The question here is at which biaxial strain in the (001) plane the mean nearest-neighbour distance of YNi2B2C (I4/mmm) comes within 0.001 Å of 1.867 Å. I answered it with PET-OMat-S calculations in UPET 0.3.1. Calculations are possible at -2, -1, 0, +1 and +2 % only, and at no other setting.

A first calculation at 0 % gives 1.859 Å. The current value is too low. From physics, stretching a crystal usually moves its atoms apart. The next setting is therefore +1 %, and there the value is 1.863 Å.

A straight line through the last two runs reaches the target at about +2.0 %. The nearest setting available is +2 %, which gives 1.867 Å. With this result the search is finished, after three runs in total.